Adjustment of pressure to reach a target mean nearest-neighbour distance in ScInO3 (P6_3/mmc)

To establish the pressure that gives ScInO3 (P6_3/mmc) a mean nearest-neighbour distance of 2.091 Å, within 0.001 Å, a series of PBEsol calculations is run in GPAW. Calculations are available only at 0, 1.5, 3, 4.5 and 6 GPa.

Initially, a run is made at 0 GPa. It returns 2.103 Å.

Pressure usually brings the atoms closer together, as is known. As the value so far is too high, the search continues with 1.5 GPa, which produces 2.097 Å.

On a linear estimate from the last two points, the target would be met at about 3.0 GPa. A run at 3 GPa, the nearest setting available, gives 2.091 Å.

This is within the tolerance of the target, and the search ends here.